# Candidates among films that contain aluminium for a chosen band gap

The aim is to find which of 14 films that contain aluminium has a band gap of 1.434 eV, to within 0.100 eV. The band gap is calculated for one candidate at a time with r2SCAN+D3(BJ)-ATM in the unnamed plane-wave code.

The mean nearest-neighbour distance of each candidate, known from earlier calculations, is listed below.

```
candidate         crystal structure    film  mean nearest-neighbour distance (Å)
TaAlO4(001)                    C2/m   6.1 Å                               1.8592
Al6As5P(10-10)                 P31m  18.1 Å                               2.4051
Al2GaInN4(100)                  I-4   9.1 Å                               1.8686
ThLuAl6(11-20)                P-6m2   9.4 Å                               2.7917
AlGaCu2O4(11-20)              P-3m1   4.4 Å                               1.8118
SrAlGaSe4(100)               P4/nbm   7.7 Å                               2.5067
AlGa3As2P2(010)                  Cm   5.9 Å                               2.3623
AlGa2As3(100)                  Imm2  10.0 Å                               2.4298
ZnAlNO(100)                  Pca2_1   5.5 Å                               1.7811
Sc3AlN4(11-20)                 R-3m   6.2 Å                               1.9959
AlGa4InN6(010)                   Cm   4.9 Å                               1.8721
TiAl2Ag(110)                 P4/mmm   6.1 Å                               2.7637
AlInSbAs(11-20)                P3m1  15.3 Å                               2.5396
ZnAlPS(11-20)                   R3m  13.4 Å                               2.2957
```

The choice is guided by earlier results for films that contain aluminium: in these, the band gap is mostly smaller where the mean nearest-neighbour distance is larger.

1. The search starts with AlInSbAs(11-20), which gives 1.008 eV.
2. This is too low, so a crystal with a smaller mean nearest-neighbour distance is tried next: AlGa2As3(100), whose mean nearest-neighbour distance is 2.4298 Å. It gives 1.085 eV.
3. Drawing a straight line through the two latest results gives a mean nearest-neighbour distance of about 1.9321 Å. AlGa4InN6(010), with 1.8721 Å, is the nearest of those remaining and gives 1.604 eV.
4. The last two results, joined by a straight line, reach the target at a mean nearest-neighbour distance of approximately 2.0548 Å. The next candidate is therefore Sc3AlN4(11-20) (1.9959 Å), giving 1.494 eV.

The search ends with Sc3AlN4(11-20), whose value of 1.494 eV meets the target of 1.434 eV. In total, four runs were made.